## Searching films with (001) faces that contain bromine for a target electron affinity

For 8 films with (001) faces that contain bromine, the question is which one has an electron affinity of 2.2 eV, give or take 0.1 eV. The electron affinity of each candidate is calculated in turn with PBEsol in Quantum ESPRESSO. Earlier calculations give the mean nearest-neighbour distance for every candidate, as listed here.

| candidate | crystal structure | film | mean nearest-neighbour distance (Å) |
|---|---|---|---|
| Cs2RbBr3(001) | – | 10 Å, Cs at the surface | 3.42 |
| RbAg2Br3(001) | – | 10 Å, Ag at the surface | 2.92 |
| NaBrO3(001) | P2_13 | 10.0 Å | 1.82 |
| RbK2Br3(001) | – | 10 Å, K at the surface | 3.31 |
| LiBr(001) | rock salt | 8.1 Å | 2.64 |
| Na5Br2Cl3(001) | C2/m | 12.8 Å | 2.76 |
| RbBr(001) | – | 10 Å, Rb at the surface | 3.40 |
| NaBr(001) | rock salt | 5.9 Å | 2.91 |

Among films with (001) faces that contain bromine, a larger mean nearest-neighbour distance has mostly gone with a smaller electron affinity in earlier results, and the search uses this as a guide.

The search begins with RbK2Br3(001), which gives 1.8 eV. Too low. The search turns to NaBr(001), whose mean nearest-neighbour distance of 2.91 Å is smaller, and finds 2.2 eV. Here the search is complete. This is the crystal that matches 2.2 eV.